To establish the pressure that gives CsO2 (I4/mmm) a density of 4.30 g/cm³, within 0.04 g/cm³, a series of MACE-MPA-0 calculations is run in MACE 0.3.16. Calculations are available only at 0, 2, 4 and 6 GPa.

The first run, at 0 GPa, gives 3.74 g/cm³. Pressure raises the density, as is known. As the value so far is too low, the search continues with 2 GPa, which produces 4.08 g/cm³. The last two results, joined by a straight line, point to about 3.3 GPa. The nearest available setting is used, at 4 GPa, and gives 4.33 g/cm³. The value is thus close enough to the target of 4.30 g/cm³, and the search concludes.